We determine the strain along [110] under uniaxial stress at which the density of LaAlO3 (cubic perovskite) reaches 6.565 g/cm³ to within 0.008 g/cm³, using PBEsol calculations in VASP. Runs are available exclusively at 0, +1, +2 and +3 %, and no intermediate settings were examined.

A first run is performed at 0 % and gives 6.622 g/cm³. The result to date is too high. It is established that stretching a crystal usually lowers its density, so the search continues with +2 %, for which a value of 6.547 g/cm³ is obtained. The results at 0 % and +2 % bracket the target. A run at +1 %, lying between the two, returns 6.585 g/cm³. Neither of the neighbouring settings +1 % and +2 % reproduces 6.565 g/cm³ within the tolerance, although their results lie on either side of it. The closest value, 6.547 g/cm³, is that of +2 %. A linear estimate between the two places the target at about +1.5 %.